# Finding the biaxial strain in the (001) plane that gives ZrHf2NbO8 (P-4m2) a chosen volume per atom

The task is to find the biaxial strain in the (001) plane at which the volume per atom of ZrHf2NbO8 (P-4m2) reaches 11.39 Å³, within 0.04 Å³. Calculations with PET-OMat-S in UPET 0.3.1 answer it. The search is limited to -1.2, 0, +1.2 and +2.4 %. Runs cannot be made at any other setting.

At 0 %, the first calculation gives 11.25 Å³. So far the result is too low. Since stretching a crystal usually gives it more volume, the search moves to +1.2 %. That run gives 11.46 Å³. The target, 11.39 Å³, sits between two neighbouring settings. These are 0 % and +1.2 %. Each result is outside the tolerance. +1.2 % gives the nearer value, 11.46 Å³. Interpolating between them gives roughly +0.8 %.